Which of 8 crystals of space group P3m1 that contain oxygen had a minimum direct gap of 1.59 eV, to within 0.20 eV, was determined by calculating one candidate at a time with r2SCAN in GPAW.

The following table gives the formation energy of the candidates, as found in earlier calculations.

```
candidate   formation energy (eV/atom)
ZrHfTiO6                        -3.469
Zn5CdO6                         -1.527
Zr2HfPb3O9                      -2.735
MgZn3O4                         -1.938
Si3CO8                          -2.261
CaZn2CdO4                       -1.781
HfSi3O8                         -2.980
Si3SnO8                         -2.462
```

Earlier results for crystals of space group P3m1 that contain oxygen had shown that those with a higher formation energy mostly had a smaller minimum direct gap. This guided the choice of candidates.

The first candidate, Si3SnO8, gave a minimum direct gap of 3.96 eV. The result exceeded the target, and Zn5CdO6, whose formation energy was -1.527 eV/atom, was chosen for its higher formation energy. It gave 0.56 eV. From the last two results, a straight line gave a formation energy of roughly -1.810 eV/atom for the target. CaZn2CdO4, with -1.781 eV/atom, was nearest among those left and gave 1.18 eV. A straight line through the last two results put the target at a formation energy of about -1.949 eV/atom. Of the remaining candidates, MgZn3O4 (-1.938 eV/atom) came nearest and gave 1.68 eV. This was the crystal that had been looked for, and the search ended.